The target is a shear modulus of 15 GPa, within 3 GPa. The candidates are 11 crystals of space group Cmm2. One candidate at a time is calculated with PET-OMAD-S in UPET.

The table below lists one value per candidate. That value is the volume per atom, taken from earlier calculations.

```
candidate,volume per atom (Å³)
Si5Sn2Pb,25.4
Zn3Al2Ge3N8,11.3
NbAg3Te2S2,28.5
YNbV5Sn6,18.5
BaAl2Ga2,22.2
SiGe2PbO8,10.1
Ga2In2SbP3,24.7
Zn3CdTe2S2,24.7
TaWMo2,15.9
CaLaBi,32.9
Cs3Rb3IBr2Cl3,35.0
```

This search draws on earlier results for crystals of space group Cmm2. In those, the shear modulus was mostly lower when the volume per atom was larger. The next candidate is chosen accordingly.

The search starts with Si5Sn2Pb. The result is 27 GPa. This is above the target. The next candidate should have a larger volume per atom. The choice is CaLaBi (32.9 Å³), which gives 13 GPa. This crystal is the one that was looked for.